The task is to pick out, among 9 crystals that contain palladium, one with a maximum zone-centre phonon frequency without LO shift of 145.1 cm⁻¹, within 8.0 cm⁻¹. Each candidate is calculated in turn with SevenNet-l3i5 in SevenNet 0.13.0.

Earlier calculations already provide the volume per atom of each candidate, listed in the table below.

| candidate | structure | volume per atom (Å³) |
|---|---|---|
| Ni7PdPtRu3 | Pmmm | 12.51 |
| Pd3IrSi4 | Pm | 15.05 |
| Co2NiPdSn4 | P-3m1 | 18.15 |
| Mg3Au8Pd | P-4m2 | 19.62 |
| Ni3PdSi4 | Pmc2_1 | 12.96 |
| Co3PdPt2 | P4/mmm | 13.54 |
| PdPt5 | P-6m2 | 15.73 |
| In8CdPd | C222 | 26.02 |
| FePd6Pt | P4/mmm | 15.01 |

Among crystals that contain palladium, the volume per atom and the maximum zone-centre phonon frequency without LO shift tend to move in opposite directions in earlier results, so a larger volume per atom points to a lower maximum zone-centre phonon frequency without LO shift. This helps decide where to look.

The calculation begins with Pd3IrSi4 and returns 369.2 cm⁻¹. Since the value is above the target, the search moves to a crystal with a larger volume per atom, namely In8CdPd (26.02 Å³), which gives 141.4 cm⁻¹. With that, the target of 145.1 cm⁻¹ is met within the tolerance, and the search has found its crystal after two runs.